Matching a set maximum zone-centre phonon frequency without LO shift within crystals that contain phosphorus

This entry identifies which of 12 crystals that contain phosphorus has a maximum zone-centre phonon frequency without LO shift of 1515.94 cm⁻¹, within 50.00 cm⁻¹. It calculates the maximum zone-centre phonon frequency without LO shift for one candidate at a time with rev-vdW-DF2 in VASP. Earlier calculations give the mean nearest-neighbour distance of each candidate, as the following table lists.

| candidate | structure | mean nearest-neighbour distance (Å) |
|---|---|---|
| AlPS4 | I222 | 2.1043 |
| AsP5 | Cm | 2.2757 |
| Al2PN | Amm2 | 1.9482 |
| B2PN | P-6m2 | 1.6857 |
| BP | Fmm2 | 1.8521 |
| GeSnPI | Pmn2_1 | 2.6487 |
| B6PN5 | P-6m2 | 1.5351 |
| B3PN2 | P-6m2 | 1.6428 |
| BP | P6_3/mmc | 1.8534 |
| AlGaSbP | Pmm2 | 2.4791 |
| AlGePS | P3m1 | 2.3420 |
| BSbP2 | P-3m1 | 2.1254 |

Earlier results for crystals that contain phosphorus show that those with a larger mean nearest-neighbour distance mostly have a lower maximum zone-centre phonon frequency without LO shift. This guides the choice of candidates.

1. Starting with BSbP2, the search obtains 780.62 cm⁻¹.
2. That is too low, so the next candidate has a smaller mean nearest-neighbour distance: B6PN5, with a mean nearest-neighbour distance of 1.5351 Å. It gives 1769.05 cm⁻¹.
3. A linear estimate from the last two results places the target near a mean nearest-neighbour distance of 1.6863 Å. The closest candidate left is B2PN, at 1.6857 Å, which yields 1316.51 cm⁻¹.
4. The last two results, joined by a straight line, point to a mean nearest-neighbour distance of about 1.6193 Å. B3PN2 (1.6428 Å) lies nearest and gives 1530.17 cm⁻¹.

The search ends here, after four runs, with this crystal as the answer.